Search for the biaxial strain in the (10-10) plane that brings the in-plane stress of SiO2 (P6_222) to 5.960 GPa, within 0.600 GPa, using MACE-MPA-0 calculations in MACE 0.3.16. Only -3, -1.5, +1.5 and +3 % can be run, and nothing else is available.

Starting at −3 % gives −6.498 GPa. −1.5 % next, because the value is too low and more stretching needs more tensile stress. Result: −3.241 GPa.

From a linear estimate the target lies at about +2.7 %. The run at +3 %, as near as is available, gives 6.344 GPa. That meets the target of 5.960 GPa within tolerance. No further runs needed.